The task is to find the thickness of a film with (001) faces at which LaYO3 (C2/m) has a minimum direct gap of 3.620 eV, within 0.010 eV. The calculations are carried out with LDA in the unnamed plane-wave code. Calculations can only be run at the following settings: 5.7, 11.4, 17.2 and 22.9 Å.

The first run, at 5.7 Å, gives 3.475 eV. At the extreme setting the value is too low. With no setting further out to try, the search has to continue on the opposite side, and 11.4 Å is the next candidate. Its result is 3.619 eV. That is within the tolerance, so the search finishes after two runs.